We screened 8 crystals of three elements for an effective hole mass of 1.92 mₑ, within 0.07 mₑ, by calculating one candidate at a time with PBEsol in the unnamed plane-wave code.

Earlier calculations had provided the band gap for every candidate, as summarised in the following table.

| candidate | band gap (eV) |
|---|---|
| CdSnSe2 (R3m) | 0.5 |
| B4AsP3 (Cm) | 0.9 |
| LiBiO3 (R-3) | 1.3 |
| YGaO3 (R-3c) | 4.1 |
| CaMgO4 (P2_1/c) | 3.5 |
| LuGaO3 (C2/m) | 2.8 |
| Pb2TeSe (R-3m) | 0.4 |
| NaSbTe2 (P3m1) | 0.4 |

The selection relied on a trend observed earlier for crystals of three elements: where the band gap was larger, the effective hole mass was mostly larger as well.

1. We began with NaSbTe2, which gave 0.13 mₑ.
2. The result fell short of the target, so a candidate with a larger band gap was calculated next. For CaMgO4, with 3.5 eV, the result was 1.95 mₑ.

The result met the target of 1.92 mₑ within the tolerance, and this crystal was taken as the one sought.